Our target is a volume per atom of 12.331 Å³, within 0.700 Å³, among 11 crystals of space group Cm. The volume per atom is calculated one crystal at a time with PBEsol in VASP 6.6.1. The mean atomic mass is already known for every candidate, as listed below.

| candidate | mean atomic mass (u) |
|---|---|
| AlGa3Hg2Se4 | 95.3 |
| AlGa2SbP2 | 58.4 |
| LaP3O8 | 30.0 |
| Sc2Nb2CuAu | 89.4 |
| Ga3B3AsN5 | 32.2 |
| MgCu7O8 | 37.3 |
| Hf3Ti3N4O6 | 51.9 |
| HfSi3Ge2C2 | 54.0 |
| ZnCd2TeSe2 | 96.0 |
| In12BiSb4AsP6 | 97.3 |
| Nb3AsP2 | 69.3 |

The choice is guided by earlier results for crystals of space group Cm, in which those with a higher mean atomic mass mostly have a larger volume per atom.

We begin with In12BiSb4AsP6, which gives 29.520 Å³. Since the result is above the target, we pick Ga3B3AsN5, with a lower mean atomic mass of 32.2 u. Result: 11.144 Å³. A linear estimate from the last two results points to a mean atomic mass of roughly 36.4 u. The closest remaining candidate is MgCu7O8, at 37.3 u, which gives 11.173 Å³. Too low, so we move to a higher mean atomic mass and try Hf3Ti3N4O6 (51.9 u), which gives 12.509 Å³. So this is the crystal we wanted, and the search ends here.